## Finding the share of Zn replaced by Co that sets the mean nearest-neighbour distance of MgZn3Cd2O6 (Cm)

The question is at which share of Zn replaced by Co the mean nearest-neighbour distance of MgZn3Cd2O6 (Cm) reaches 2.014 Å, within 0.002 Å. Calculations with PBE in Quantum ESPRESSO answer it. Runs are available only at 0, 33.3, 66.7 and 100 %.

At 0 %, the first run gives 2.031 Å. The starting setting was the most extreme one available. Its value exceeded the target. Settings on the far side do not exist, so the search moved the other way. With 66.7 %, the value is 2.010 Å. The results at 0 % and 66.7 % bracket the target. So 33.3 %, which lies between them, is next. It gives 2.019 Å. The result for 33.3 % lies on one side of 2.014 Å, and the result for 66.7 % lies on the other. No setting lies between 33.3 % and 66.7 %. Neither result is close enough. The nearer result belongs to 66.7 % and is 2.010 Å. A linear estimate for the target setting is about 52 %.

Below is a table of all runs from this description, listed in order of execution.

| share replaced (%) | mean nearest-neighbour distance (Å) |
|---|---|
| 0 | 2.031 |
| 66.7 | 2.010 |
| 33.3 | 2.019 |